Task: find the strain along [1-100] under uniaxial stress at which the volume per atom of NbSi2 (P6_422) reaches 14.21 Å³, within 0.02 Å³. Each run calculates the volume per atom with PBEsol in VASP 6.6.1. Only the settings -1.5, 0, +1.5 and +3 % are available for runs.

At 0 %, the first calculation gives 14.37 Å³.

It is known that stretching a crystal usually gives it more volume. As the value so far is too high, -1.5 % is chosen next and yields 14.22 Å³. With this result inside the tolerance, the search for 14.21 Å³ is complete.